The task is to pick out, from 11 crystals that contain cobalt, one with a Debye temperature of 341 K within 4 K. The candidates are calculated singly with PET-OMat-S in UPET.

The table gives the known mean atomic mass of each candidate.

| candidate | mean atomic mass (u) |
|---|---|
| CoNiPd2 (P2/m) | 83 |
| CoNiPt2Ge4 (Pm) | 100 |
| CoNi6IrSi4Ge4 (Pm) | 63 |
| MnCoNi2B2 (Cm) | 42 |
| Co2NiPt (I4/mmm) | 93 |
| CoPd2Si6 (P-3m1) | 49 |
| CoNi3SiGe (P3m1) | 56 |
| CoAuSn2 (P3m1) | 123 |
| Co2Pt2SiGe3 (Pm) | 94 |
| LaZnCo2Ni2 (Ama2) | 73 |
| Co5Ni3SiGe3 (P3m1) | 60 |

In earlier results for crystals that contain cobalt, those with a higher mean atomic mass have tended to show a lower Debye temperature, and we use that to choose the next candidate. Our first calculation, for Co5Ni3SiGe3, gives 288 K. Since we fell short, the next candidate is MnCoNi2B2, whose mean atomic mass is lower at 42 u. It comes out at 553 K. The straight line through the last two results reaches the target at a mean atomic mass of about 56 u, so CoNi3SiGe, with 56 u, is next. It comes out at 390 K. Here is where things stand: no remaining candidate has a mean atomic mass between 56 u and 60 u, which is the window the results and the search rule point to. The nearest value we found was 390 K, for CoNi3SiGe. That closes the search.